At which pressure does the lattice parameter a of RbC8 (Fddd) come to 4.89 Å, within 0.01 Å? We answer this with PBE calculations in VASP 6.6.1. Runs are available at 0, 4, 8 and 16 GPa and at no other setting.

The search begins at 0 GPa, which gives 4.98 Å. The value so far is too high. Since pressure usually shortens the lattice parameters, the search moves to 8 GPa, which gives 4.93 Å. The last two runs define a straight line that hits the target at about 14.4 GPa. We calculate at the nearest available setting, 16 GPa, which gives 4.89 Å. With this the search reaches 4.89 Å within the tolerance and stops.

The table below lists every run described above, in the order we carry them out.

| pressure (GPa) | a (Å) |
|---|---|
| 0 | 4.98 |
| 8 | 4.93 |
| 16 | 4.89 |